This part of the report searches for the pressure that gives ReWO6 (P4/mmm) a mean nearest-neighbour distance of 1.869 Å, within 0.001 Å, based on calculations with PBEsol in VASP. Only the settings 0, 4, 8 and 12 GPa were available for the runs.

A first run was made at 0 GPa and gave 1.886 Å.

Physics gives a clear hint here: pressure usually brings the atoms closer together. With the value too high, the next setting to try was 8 GPa, and it produced 1.868 Å. Since this result lies within the tolerance, the search was complete after two runs.